Aim: find the biaxial strain in the (0001) plane at which Sr3P2O8 (R-3m) has an effective electron mass of 2.09 mₑ, within 0.01 mₑ. Method: mBJ, run in VASP. Crystal structures were relaxed with LDA before these calculations. Runs are possible only at -0.8, 0, +0.8 and +1.6 %.

A first run is made at +1.6 %. It gives 2.24 mₑ.

0 % comes next and gives 2.09 mₑ. The opening run, made at the end of the range, came out too high, which left only one direction to search.

That meets the target of 2.09 mₑ within the tolerance, so no further runs are needed.